Matching a required Young's modulus within a set of crystals of space group P2

The task: among 12 crystals of space group P2, find one with a Young's modulus of 29 GPa, give or take 7 GPa. Each candidate is calculated separately with SevenNet-0+D3(BJ), using SevenNet.

We start from the formation energy of the candidates, which earlier calculations provide:

```
candidate	formation energy (eV/atom)
ZrHfI8	-1.2737
YScTaNbO8	-3.2068
TaNbGa2O8	-2.4182
HfSnCl8	-1.5751
TiSiO4	-2.9133
Y2TaNbO8	-3.2629
ZrHfCl8	-1.9859
YScTa2O8	-3.3043
ZrTiCl8	-1.8362
Si3SnO8	-2.3972
SnSiO4	-2.1180
TiSi3Sn2O12	-2.3899
```

For crystals of space group P2, earlier results show the formation energy and the Young's modulus mostly moving in opposite directions, so a higher formation energy suggests a lower Young's modulus. That guides our choice.

We start with ZrHfI8, which gives 15 GPa.

Since the result is too low, HfSnCl8 comes next. Its formation energy of −1.5751 eV/atom is lower. The calculation gives 20 GPa.

Using a linear estimate through the last two points, we aim for a formation energy of about −2.1176 eV/atom. That leads us to SnSiO4, with −2.1180 eV/atom, and the result is 34 GPa.

This crystal meets the target, and we have found it after three runs.